The question was which of 13 crystals of space group Amm2 that contain oxygen had a formation energy of -2.823 eV/atom, within 0.050 eV/atom. It was answered by LDA calculations in VASP, one candidate after another. Earlier calculations had already given the mean nearest-neighbour distance for every candidate, as shown in the following table.

| candidate | mean nearest-neighbour distance (Å) |
|---|---|
| YCuS2O8 | 1.561 |
| SrHf2SnO6 | 2.083 |
| TiWO5 | 1.874 |
| SrZr2PbO6 | 2.109 |
| Hf2SnPbO6 | 2.057 |
| Sr2HfTiO6 | 2.059 |
| KHf2AlO6 | 1.938 |
| YAgS2O8 | 1.602 |
| KZr2AlO6 | 1.947 |
| YAuS2O8 | 1.578 |
| Na2TaNbO6 | 1.939 |
| Ba2TiPbO6 | 2.115 |
| CaSnO3 | 2.057 |

Candidates were chosen using a trend seen in earlier results for crystals of space group Amm2 that contain oxygen, where a larger mean nearest-neighbour distance mostly came with a lower formation energy. The search started from KZr2AlO6, which gave -3.137 eV/atom. The value fell short of the target, so the search moved to a smaller mean nearest-neighbour distance, taking TiWO5 (1.874 Å). It gave -2.790 eV/atom. This was the crystal that had been looked for, and the search ended after two runs.